## Selecting by longitudinal speed of sound among crystals that contain selenium

In this section I look among 13 crystals that contain selenium for one whose longitudinal speed of sound is 3.380 km/s, to within 0.090 km/s. Each candidate was calculated in turn with r2SCAN, using the unnamed code. For each candidate the mean atomic mass is already known. It is listed in the following table.

```json
[
  {"candidate": "Ga2CuAgSe4", "structure": "I-4", "mean atomic mass (u)": 78.34},
  {"candidate": "Ge2SeS3", "structure": "R-3m", "mean atomic mass (u)": 53.40},
  {"candidate": "ZnHg3Se4", "structure": "P-43m", "mean atomic mass (u)": 122.88},
  {"candidate": "Ga4Cu2P2SeS3", "structure": "C2", "mean atomic mass (u)": 53.59},
  {"candidate": "Ga4GeSb2Se", "structure": "I-42m", "mean atomic mass (u)": 84.25},
  {"candidate": "ZnIn2Se4", "structure": "I-4", "mean atomic mass (u)": 87.27},
  {"candidate": "InCuSeS", "structure": "Pm", "mean atomic mass (u)": 72.35},
  {"candidate": "FeCu3Se2S2", "structure": "Cmm2", "mean atomic mass (u)": 58.57},
  {"candidate": "ZnCu2GeSe4", "structure": "I-42m", "mean atomic mass (u)": 72.62},
  {"candidate": "ZrHfSe4", "structure": "I-4m2", "mean atomic mass (u)": 97.60},
  {"candidate": "BeCd3Se2S2", "structure": "Cmm2", "mean atomic mass (u)": 71.04},
  {"candidate": "ZnCd3Te2Se2", "structure": "P3m1", "mean atomic mass (u)": 101.97},
  {"candidate": "Mg3SeS2", "structure": "Imm2", "mean atomic mass (u)": 36.00}
]
```

Among crystals that contain selenium, a higher mean atomic mass has mostly gone together with a lower longitudinal speed of sound in earlier results, and I let this guide my choice.

For ZnHg3Se4, the first candidate, I obtain 3.189 km/s.

This is too low, so I turned to a crystal with a lower mean atomic mass: ZnCd3Te2Se2, whose mean atomic mass is 101.97 u. It gives 3.434 km/s.

With this, I have found the crystal sought. The search took two runs.